### Screening of crystals that contain tantalum for density of states near the Fermi level

Among 13 crystals that contain tantalum, a crystal with a density of states near the Fermi level of 0.422 states/eV per atom within 0.010 states/eV per atom is sought. The density of states near the Fermi level is obtained for one candidate after another from r2SCAN+D3(BJ) calculations in the unnamed code. Values of the mean nearest-neighbour distance from earlier calculations are available for all candidates and are tabulated below.

| candidate | mean nearest-neighbour distance (Å) |
|---|---|
| TaVS5 (Pmm2) | 2.23 |
| TaC (rock salt) | 2.22 |
| TaMoSe2S2 (P-6m2) | 2.49 |
| TaMoSe4 (P-6m2) | 2.56 |
| HfTaNbC3 (Imm2) | 2.24 |
| TaNb (Cmmm) | 2.84 |
| TaNbC2 (R-3m) | 2.22 |
| Ta2Al5Cu (P4/mmm) | 2.68 |
| TaSnS4 (P-6m2) | 2.53 |
| TaPtSe4 (P2/m) | 2.55 |
| TaPtS4 (P2/m) | 2.42 |
| Ta5Te2 (I4/mmm) | 2.87 |
| Ta2CuRu (P4mm) | 2.64 |

Among crystals that contain tantalum, a larger mean nearest-neighbour distance has in earlier results mostly gone with a higher density of states near the Fermi level. The choice of candidates is guided accordingly.

The initial candidate is TaPtSe4, which gives 0.509 states/eV per atom.

To lower the result, the next crystal has a smaller mean nearest-neighbour distance: TaMoSe2S2, at 2.49 Å. Its calculation gives 0.415 states/eV per atom.

This crystal meets the target of 0.422 states/eV per atom within the tolerance and is the one sought.